Which of 10 bismuth-doped crystals that contain germanium has a substitution energy of 2.063 eV, within 0.100 eV? We calculated the substitution energy for one candidate at a time with PET-OMat-S in UPET 0.3.1. The distance to the site's neighbours of each candidate is already known from earlier calculations:

```
candidate   crystal structure                                                              defect  mean distance to neighbours (Å)
WSiGe                    I4mm                                          Bi-doped, cell of 27 atoms                           2.8005
GeSiC2                  P-4m2                                          Bi-doped, cell of 32 atoms                           2.1969
Pt2SiGe                P2_1/m                                          Bi-doped, cell of 32 atoms                           2.8864
Si2GeC                   P3m1                                          Bi-doped, cell of 36 atoms                           2.5900
NbGeSb                 P4/nmm                                          Bi-doped, cell of 24 atoms                           3.1138
GeS                       R3m  Bi-doped, −3% biaxial strain in the (0001) plane, cell of 32 atoms                           2.7452
SiGe5N8                   I-4                                          Bi-doped, cell of 28 atoms                           2.1663
SiGe3Sn2N8                 Pm                                          Bi-doped, cell of 28 atoms                           2.1575
Si3Ge4Sn                 P3m1                                          Bi-doped, cell of 32 atoms                           2.7086
CdGeAs2                 I-42d                                          Bi-doped, cell of 40 atoms                           2.7864
```

Among earlier results for bismuth-doped crystals that contain germanium, those with a larger distance to the site's neighbours mostly have a lower substitution energy, which guides the choice here.

We began with Bi-doped NbGeSb, which gives 0.758 eV. The result is below the target, so we moved to Bi-doped WSiGe, whose distance to the site's neighbours is smaller at 2.8005 Å. It gives 2.971 eV. The last two results, taken on a straight line, point to a distance to the site's neighbours near 2.9290 Å. Next is Bi-doped Pt2SiGe, closest at 2.8864 Å. It gives 1.765 eV. The search ends without a match. Judging by the results so far and the rule that guided the search, the crystal sought should have a distance to the site's neighbours between 2.8005 Å and 2.8864 Å, but none of the untried candidates falls within that range. The closest result was that of Bi-doped Pt2SiGe, at 1.765 eV.